**Films with (110) faces: selection by surface energy**

The aim is to find which of 13 films with (110) faces has a surface energy of 0.93 J/m², within 0.09 J/m². The surface energy is calculated with PBEsol in GPAW 26.7.0, one candidate at a time. Earlier calculations give the mean nearest-neighbour distance of each candidate, as listed in the following table.

```
candidate	crystal structure	film	mean nearest-neighbour distance (Å)
BN(110)	zinc blende	3.8 Å	1.48
HfC(110)	zinc blende	8.8 Å	2.12
Li2GaPt(110)	F-43m	4.2 Å	2.54
In(110)	bcc	7.9 Å	3.21
LiPb(110)	CsCl type	5.0 Å	3.02
VAlFeCo(110)	F-43m	4.0 Å	2.28
LiIn(110)	CsCl type	9.4 Å	2.95
GaSb(110)	zinc blende	4.3 Å	2.61
Rb2Se3(110)	Cmc2_1	6.2 Å	2.77
NiCuAgSn(110)	F-43m	6.5 Å	2.61
CaBe2Ge2(110)	P4/nmm	4.0 Å	2.39
Cs2NaScI6(110)	Fm-3m	12.6 Å	3.09
AuPt(110)	P4/mmm	11.9 Å	2.78
```

For films with (110) faces, earlier results show a general trend: where the mean nearest-neighbour distance is larger, the surface energy is mostly lower. This trend guides the choice.

The calculation for VAlFeCo(110), the first candidate, gives 2.54 J/m².

The result lies above the target, so the search turns to LiPb(110), whose mean nearest-neighbour distance of 3.02 Å is larger. Its calculated value is 0.52 J/m².

A straight line through the last two results places the target at a mean nearest-neighbour distance of about 2.87 Å. Of the remaining candidates, LiIn(110) comes nearest, with 2.95 Å, and it gives 0.50 J/m².

Contrary to the rule of thumb, LiIn(110) gives a value further from the target. This shows that the mean nearest-neighbour distance does not decide the outcome alone, and the search goes on. Because the last result is too low, the search moves to a crystal with a smaller mean nearest-neighbour distance, namely Rb2Se3(110) (2.77 Å). The result is 0.18 J/m².

The value for Rb2Se3(110) runs against the expected trend and lies further from the target. Other factors besides the mean nearest-neighbour distance play a part, and the search continues. Because the last result is too low, the search moves to a crystal with a smaller mean nearest-neighbour distance, namely CaBe2Ge2(110) (2.39 Å). The result is 1.03 J/m².

The last two results, joined by a straight line, indicate a mean nearest-neighbour distance of about 2.43 Å. The next candidate is therefore Li2GaPt(110), whose mean nearest-neighbour distance of 2.54 Å is closest, and the calculation gives 0.91 J/m².

This crystal meets the target of 0.93 J/m² within the tolerance, and the search ends after six runs.